# Finding the pressure at which TiRuCN (P6_3mc) reaches a target lattice parameter a

We want the pressure at which TiRuCN (P6_3mc) has a lattice parameter a of 2.8711 Å. A tolerance of 0.0020 Å is allowed. The runs use PBEsol in VASP 6.6.1. Runs are possible only at 0, 2, 4 and 6 GPa.

First run: 0 GPa. Result: 2.8989 Å.

We try 4 GPa next, because the value is too high and pressure usually shortens the lattice parameters. The run gives 2.8723 Å. Close enough. The search stops after two runs.